### Screening crystals that contain nickel for a target quasiparticle mass enhancement

Which of these 12 crystals that contain nickel has a quasiparticle mass enhancement of 3.653, within 0.070? The quasiparticle mass enhancement is calculated with PBEsol+DMFT in w2dynamics, one candidate at a time. For the structures, we relied on a prior relaxation with r2SCAN. DMFT describes the paramagnet at 600 K. Earlier calculations give the maximum lasting d-shell moment of each candidate, listed below.

| candidate | structure | max. lasting moment of a d shell (μB) |
|---|---|---|
| VMnGaNi | F-43m | 0.5 |
| Ni3Pd | Cu3Au type | 0.5 |
| Ni3Sn | I4/mmm | 0.1 |
| Ni3Pb | Cu3Au type | 0.1 |
| Ni5SiAs | P4/mmm | 0.1 |
| NiCuO2 | R-3m | 1.4 |
| Ti2Ni | I4/mcm | 0.2 |
| In3NiAg | P3m1 | 0.0 |
| NbAl5Ni4 | P4/mmm | 0.1 |
| SrNi2O6 | P-31m | 0.1 |
| Al4Ni3Pt | Cmmm | 0.1 |
| Zr6NiGe2 | P-62m | 0.0 |

Since earlier results for crystals that contain nickel show a larger maximum lasting d-shell moment mostly going with a larger quasiparticle mass enhancement, the search follows that pattern when choosing candidates. First up is Ni5SiAs. Its quasiparticle mass enhancement comes out at 1.331. Since that is too low, we pick VMnGaNi, whose maximum lasting d-shell moment is larger at 0.5 μB. Its result is 1.507. The result is below the target, so the next candidate should have a larger maximum lasting d-shell moment. NiCuO2, with 1.4 μB, comes out at 3.678. With 3.678, NiCuO2 reaches the target. It took three runs.